We searched for the biaxial strain in the (001) plane that gave NbCu3Se4 (P-43m) a minimum direct gap of 1.59 eV, within 0.02 eV. The calculations used LDA in GPAW. A prior relaxation with PBEsol supplied the crystal structures. The answer had to come from runs at -4.5, -3, -1.5 and 0 %. Those were the only settings allowed.

A first run at −1.5 % came out at 1.69 eV. That was too high. One run did not show which way to go, so we tried −4.5 %. It gave 1.48 eV. Fitting a straight line to the last two points gave about −2.9 %. At −3 %, the nearest available setting, the value was 1.59 eV. That fell within the tolerance. No further run was needed.